The aim is to determine the share of P replaced by Sb for which GaAlP2 (P3m1) attains a mean nearest-neighbour distance of 2.42 Å, within a tolerance of 0.01 Å. The calculations are carried out in UPET with PET-OMAD-S. Calculations are available only at the following settings: 0, 25, 50, 75 and 100 %.

The initial setting is 50 %, and the corresponding result is 2.45 Å.

This is above the target. Since a single run does not show which direction to take, a second run is made at 25 %. It gives 2.40 Å.

Although the target of 2.42 Å lies between the results for 25 % and 50 %, two adjacent settings, neither result is within the tolerance, and no further setting remains. Of the two, 25 % is closer, with 2.40 Å. A linear estimate places the target at about 35 %.